# Minimum direct gap of crystals that contain calcium: search for a target value

Calculations with r2SCAN+D3(BJ) in VASP 6.6.1 determine the minimum direct gap of 10 crystals that contain calcium, one at a time, until one comes to 3.7 eV, within 0.1 eV. Structures used here come from an earlier relaxation with PBEsol. Below, each candidate is listed with its known mean atomic mass.

```
candidate   structure  mean atomic mass (u)
SrCaSn2O6       Fm-3m                  46.1
CaH2             Pnma                  14.0
CaCl2        fluorite                  37.0
SrCaO2          P-6m2                  39.9
CaSnNCl           R3m                  52.1
SrCaCd4Sb4      P-3m1                 106.4
SrCaSn2O6      P4/mmm                  46.1
CaCu2SiTe4      I-42m                  88.2
Ca2HN           P-3m1                  23.8
CaH2CClO3        C2/m                  17.2
```

Among crystals that contain calcium, a higher mean atomic mass has mostly gone with a smaller minimum direct gap in earlier results. The search uses this to pick the next candidate.

The search starts with CaH2, which gives 4.3 eV. This is too high, so a crystal with a higher mean atomic mass is next: Ca2HN, at 23.8 u. It gives 2.1 eV. A linear estimate from the last two results gives a mean atomic mass of about 16.7 u. Of the remaining candidates, CaH2CClO3 (17.2 u) is closest. It yields 4.1 eV. Over three runs, no crystal with the wanted mean atomic mass was found. The rule guiding the search, together with the results, puts this value between 17.2 u and 23.8 u. None of the untried candidates lies in that interval. CaH2CClO3 came closest, at 4.1 eV.